### Which of the crystals of space group P3m1 has the wanted maximum zone-centre phonon frequency without LO shift?

Among 15 crystals of space group P3m1, we look for one with a maximum zone-centre phonon frequency without LO shift of 230.37 cm⁻¹, within 20.00 cm⁻¹. The maximum zone-centre phonon frequency without LO shift is calculated with r2SCAN using the unnamed plane-wave code, for one candidate after another. For each candidate, the mean nearest-neighbour distance is known from earlier calculations:

| candidate | mean nearest-neighbour distance (Å) |
|---|---|
| TaWMoP3 | 2.47 |
| HgCdTe2 | 2.84 |
| Sc2GaInN4 | 2.05 |
| NbVC | 2.09 |
| MgZn3Se4 | 2.47 |
| AlBSb2 | 2.41 |
| Al2GaSb3 | 2.67 |
| Ga3SbAs2 | 2.48 |
| GaB2P3 | 2.02 |
| Cd2Hg2Te3Se | 2.78 |
| Al2CuAg | 2.64 |
| AlCuPt2 | 2.56 |
| MgZn3Te2Se2 | 2.54 |
| CaZn5O6 | 1.98 |
| Zn4Te2SeS | 2.47 |

The choice is guided by earlier results for crystals of space group P3m1. In these, a larger mean nearest-neighbour distance mostly comes with a lower maximum zone-centre phonon frequency without LO shift.

1. First we calculate Sc2GaInN4 and obtain 672.76 cm⁻¹.
2. This is above the target. A larger mean nearest-neighbour distance should help. Al2GaSb3 has a mean nearest-neighbour distance of 2.67 Å, and its result is 327.10 cm⁻¹.
3. A linear estimate from the two most recent results suggests a mean nearest-neighbour distance of roughly 2.84 Å. The closest candidate left is HgCdTe2, at 2.84 Å, which yields 139.07 cm⁻¹.
4. A straight line through the last two results puts the target at a mean nearest-neighbour distance of about 2.76 Å. Of the remaining candidates, Cd2Hg2Te3Se comes nearest, with 2.78 Å, and gives 164.42 cm⁻¹.

After four runs, it is worth taking stock. The rule behind the search, together with the values computed so far, places the wanted mean nearest-neighbour distance between 2.67 Å and 2.78 Å. None of the candidates left to try has a value in that interval, so the search stops at this point. Of the crystals computed, Cd2Hg2Te3Se came closest, at 164.42 cm⁻¹.